The band gap of 10 crystals that contain selenium is computed candidate by candidate at the RPBE+D3 level in GPAW until a value of 1.275 eV within 0.050 eV is obtained. The geometries used here were obtained from an earlier relaxation with PBE+D3(BJ). The following table gives the mean atomic mass of each candidate, which is known in advance.

| candidate | structure | mean atomic mass (u) |
|---|---|---|
| Ga2In2TeSe3 | P3m1 | 92 |
| Ga8SeS7 | P3m1 | 54 |
| Ga3InSe4 | P3m1 | 80 |
| Ga9In3TeSe2S9 | P31m | 64 |
| Ga2Ag2TeSe3 | P3m1 | 90 |
| Al2SeS | P-3m1 | 41 |
| Ga3InSeS3 | P3m1 | 62 |
| Ga2SeS2 | P-3m1 | 57 |
| Bi2Sb2Te3Se3 | Cm | 128 |
| In4Se3S | Pmn2_1 | 91 |

Among crystals that contain selenium, a smaller band gap has mostly been found together with a higher mean atomic mass in earlier work. The selection is guided accordingly.

The first candidate, Ga9In3TeSe2S9, yields a band gap of 1.111 eV. As the result is too low, Ga2SeS2 is calculated next, its mean atomic mass of 57 u being lower. It yields 0.000 eV. The value obtained for Ga2SeS2 does not follow the expected trend, suggesting that factors other than mean atomic mass play a role. Further candidates are calculated. As the result is too low, Al2SeS is calculated next, its mean atomic mass of 41 u being lower. It yields 1.286 eV. This result is within the tolerance, so this crystal was identified as the one sought.